Which of 13 crystals that contain carbon has a minimum direct gap of 6.1 eV, within 0.2 eV? We calculate the minimum direct gap one candidate at a time with PBEsol in Quantum ESPRESSO 7.5. All structures were relaxed with PBE before these calculations.

The mean atomic mass is known beforehand for every candidate, as the table shows.

| candidate | structure | mean atomic mass (u) |
|---|---|---|
| SnC | P6_3mc | 65.36 |
| Si2CO6 | C2 | 18.24 |
| Al2CS | R3m | 24.51 |
| SiC | R-3m | 20.05 |
| Si4GeC5 | P3m1 | 24.50 |
| ZrSi4C5 | R3m | 26.36 |
| HfSi4C5 | P3m1 | 35.09 |
| CO2 | P3_221 | 14.67 |
| Cs2PdC2 | P-3m1 | 79.25 |
| CO2 | P4_12_12 | 14.67 |
| SiSnC2 | P3m1 | 42.70 |
| GeSiC2 | I-42d | 31.18 |
| TiSiC2 | P6_3mc | 24.99 |

Earlier results for crystals that contain carbon show that those with a higher mean atomic mass mostly have a smaller minimum direct gap. We use this to guide the choice.

First we compute Al2CS and find a minimum direct gap of 1.7 eV. The value lies below the target, so the next candidate has a lower mean atomic mass: CO2 (P3_221) at 14.67 u, giving 6.2 eV. The result satisfies the target 6.1 eV, so the search ends here. It takes two runs.